The aim here is to find the pressure at which ZrHf4O10 (C2/m) has a lattice parameter b of 3.516 Å, give or take 0.002 Å, using calculations with PBEsol in VASP. The calculations can only be run at a fixed set of settings, however: 0, 2.5, 5 and 10 GPa.

We begin at 2.5 GPa, which yields 3.546 Å. So far the value is too high. Since pressure usually shortens the lattice parameters, the next setting to try is 5 GPa, which gives 3.535 Å. On a straight line through the last two points, the target falls at about 9.3 GPa. The closest setting we can use is 10 GPa, and it yields 3.516 Å. Close enough to the target of 3.516 Å, that result ends the search.